### Mean nearest-neighbour distance of HfTiSi3Ge (C2) as a function of biaxial strain in the (010) plane

This search determines the biaxial strain in the (010) plane that brings the mean nearest-neighbour distance of HfTiSi3Ge (C2) to 2.5791 Å (tolerance 0.0030 Å). Each run is a PBE calculation in VASP. Runs are available only at -2.4, -1.6, -0.8 and 0 %.

The first run, at 0 %, gives 2.6165 Å.

The result so far is too high. Since stretching a crystal usually moves its atoms apart, the next run uses -1.6 %, which gives 2.5779 Å.

The search is complete after two runs, since this value is within the tolerance.

Interpolation gives about -1.550 % as the setting for exactly 2.5791 Å.